The task is to pick out, from 14 crystals of space group I-4, one that has a formation energy of -2.12 eV/atom within 0.07 eV/atom. We calculate the formation energy for a single candidate at a time with PBE+U, run in VASP 6.6.1.

The volume per atom of each candidate is already known from earlier calculations, and the table below lists it.

```
candidate   volume per atom (Å³)
RbCr4F13                    14.6
K2BaV4O12                   18.7
Gd8BiSb5                    29.5
CsNi4F13                    16.8
Rb2CaV4O12                  18.9
RbMn4F13                    15.8
Li2HfCoF8                   10.9
LiGd5Te8                    29.7
Gd5AgS8                     21.4
VCdAg2F8                    13.9
KCr4F13                     12.1
Na2MgVF8                    12.6
NaCr4F13                    11.5
Li2ZrFeF8                   11.1
```

Earlier work on crystals of space group I-4 shows a trend that helps here, since a larger volume per atom tends to come with a higher formation energy. Following this trend, we can pick the next candidate more sensibly. For VCdAg2F8, the first candidate, the result is -2.21 eV/atom. Since the result is too low, the next candidate should have a larger volume per atom. RbCr4F13, at 14.6 Å³, gives -2.86 eV/atom. The result for RbCr4F13 has moved away from the target, against our rule of thumb, which shows that the volume per atom is not all that matters. We continue the search from here. Since the result is too low, the next candidate should have a larger volume per atom. Gd5AgS8, at 21.4 Å³, gives -2.09 eV/atom. Since this result falls within the tolerance, we have found the crystal that matches -2.12 eV/atom, after three runs.